The question is simple to state: what pressure gives TiNb3N4 (Pm-3m) a lattice parameter a of 4.2822 Å, to within 0.0040 Å? Calculations with PBEsol in Quantum ESPRESSO provide the answer. The settings at which I am able to carry out runs are 0, 5, 10, 15 and 20 GPa.

At 0 GPa the calculation gives 4.3414 Å. My result is too high at this point. Since pressure usually shortens the lattice parameters, the next setting should be 5 GPa. It gives 4.3199 Å. A linear estimate based on the last two runs gives about 13.8 GPa. Since 15 GPa is the nearest setting available, I run it and find 4.2810 Å. With this I have reached 4.2822 Å within the tolerance, after three runs in all.